The aim is to find the pressure at which HfWN2 (P-6m2) has a lattice parameter a of 2.931 Å (tolerance 0.001 Å). Calculations were run with PBEsol in the unnamed plane-wave code. The available settings are limited to 0, 2, 4 and 8 GPa.

A first calculation at 4 GPa returns 2.928 Å. The value so far is too low. Since pressure usually shortens the lattice parameters, the next run used 0 GPa, which gave 2.938 Å. On a straight-line estimate the target falls at about 2.8 GPa, so the next run is at the nearest setting, 2 GPa. It gives 2.933 Å. The search ends without a match. The target of 2.931 Å lies between the results for 2 GPa and 4 GPa, which are neighbours among the available settings, yet both are outside the tolerance. 2 GPa comes closest with 2.933 Å. Interpolating linearly gives roughly 2.8 GPa.